I wanted to find which of 9 crystals that contain chlorine has a band gap of 0.23 eV, within 0.05 eV, calculating the band gap for one candidate at a time with LDA in CP2K. Before these calculations, I relaxed all structures with r2SCAN+D3(BJ). Known mean atomic mass of the candidates:

| candidate | mean atomic mass (u) |
|---|---|
| As2H2C9S2Cl2 (P-1) | 23.2 |
| CuCl2 (C2/m) | 44.8 |
| TiCl3 (R-3) | 38.6 |
| H5SeC9ClO (P-1) | 14.3 |
| C4S3Cl4 (P-1) | 26.0 |
| H5C9SClO (P-1) | 11.6 |
| TiClO (Pmmn) | 33.1 |
| H2C9S2N2Cl2 (P-1) | 16.1 |
| VClO (Pmmn) | 34.1 |

Earlier results for crystals that contain chlorine show that those with a higher mean atomic mass mostly have a smaller band gap. I use this to guide the choice. I began with C4S3Cl4, whose band gap I calculated as 1.48 eV. The result is above the target. Next came CuCl2, with a higher mean atomic mass of 44.8 u, which gave 0.21 eV. For CuCl2 I obtained 0.21 eV, which meets the target. In total I needed two runs.